The aim is to find the biaxial strain in its plane at which the electron affinity of PbIF (single layer) reaches 4.031 eV, within 0.010 eV. Calculations with r2SCAN in VASP 6.6.1 are used to answer this. Structural relaxation preceded the calculations and was carried out with PBE. Because the runs were restricted to -1.5, -0.75, 0, +0.75 and +1.5 %, intermediate settings are not considered here.

The search begins at 0 %, where the result is 4.150 eV. This is above the target, and a single run does not show in which direction to move, so a second run is made at +0.75 %. It gives 4.202 eV. A straight line through the last two runs reaches the target at about -1.72 %. The nearest available setting is -1.5 %, which gives 4.035 eV. In total three runs were needed, as this result falls within the tolerance.